To find an ionisation energy of 6.8 eV within 0.1 eV among 13 sheets that contain zirconium, candidates are calculated one at a time with LDA in CP2K. The table lists the mean nearest-neighbour distance of each candidate from previous calculations.

```
candidate,form,mean nearest-neighbour distance (Å)
ZrCl2,single layer,2.57
Zr3Se2S4,single layer,2.55
Zr2Se3S,2 layers,2.59
Zr3Se4S2,single layer,2.58
ZrBr2,single layer,2.71
ZrSnSe3S,single layer,2.60
ZrSeS,single layer,2.57
ZrSnS4,single layer,2.53
ZrNCl,3 layers,2.31
ZrSe2,5 layers,2.66
ZrS2,3 layers,2.53
ZrBrN,3 layers,2.32
ZrS3,single layer,2.32
```

Among sheets that contain zirconium, a larger mean nearest-neighbour distance has mostly gone with a lower ionisation energy in earlier results. The choice is guided by this. For the first candidate, ZrSe2, the ionisation energy is 5.6 eV. Too low. The next candidate has a smaller mean nearest-neighbour distance: ZrSnS4, at 2.53 Å, gives 6.6 eV. Since the result is too low, we turn to a smaller mean nearest-neighbour distance and take ZrBrN (2.32 Å). It gives 6.7 eV. It is thus the crystal sought, identified after three runs.